A search was made for the biaxial strain in the (010) plane that brought the mean nearest-neighbour distance of NbW3S8 (Pmm2) to 2.4138 Å, within 0.0006 Å, using calculations with GFN1-xTB in tblite. Only the settings -1, -0.5, 0, +0.5 and +1 % were accessible to the calculations.

The first run, at 0 %, gave 2.4099 Å. The current value was too low, and because stretching a crystal usually moves its atoms apart, the search turned to the side this implied. At +1 % the result was 2.4155 Å. A linear estimate from the last two runs placed the target near +0.70 %. The run was made at the closest available setting, +0.5 %, and gave 2.4126 Å. No available setting met the tolerance. The target, 2.4138 Å, fell between the results at +0.5 % and +1 %, and of these +0.5 % came nearest, giving 2.4126 Å. Linear interpolation between them suggested a setting of about +0.71 %.